This search targets a minimum direct gap of 2.03 eV, within 0.10 eV, among 12 crystals of space group Pmm2. Each candidate is calculated separately with HSE06@PBE in GPAW. The structures used here were obtained from an earlier relaxation with r2SCAN.

The mean atomic mass of each candidate is already known and listed below.

```
candidate     mean atomic mass (u)
Pb8Se5S3                    134.29
Mg3HgSe2S2                   61.95
Mg2Cd2Te2SeS                 79.96
NbPb2SbO6                    72.51
Si3Ge5                       55.93
ZrHfPb2O6                    78.01
LiZr2AlO6                    31.24
HfSnPb2O6                    80.76
Zn3HgTe2Se2                 101.23
K2NbSbO6                     38.89
Ta3NbO10                     56.84
Li2TaNbO6                    38.37
```

The choice of the next candidate follows a trend seen in earlier results for crystals of space group Pmm2: a higher mean atomic mass mostly accompanies a smaller minimum direct gap. We start with K2NbSbO6, which gives 3.29 eV. Too high: the next candidate needs a higher mean atomic mass. Mg3HgSe2S2, at 61.95 u, yields 2.28 eV. The last two results, joined by a straight line, point to a mean atomic mass of roughly 67.66 u. NbPb2SbO6, with 72.51 u, is nearest among those left and returns 2.05 eV. This crystal meets the target of 2.03 eV within the tolerance, so the search stops here.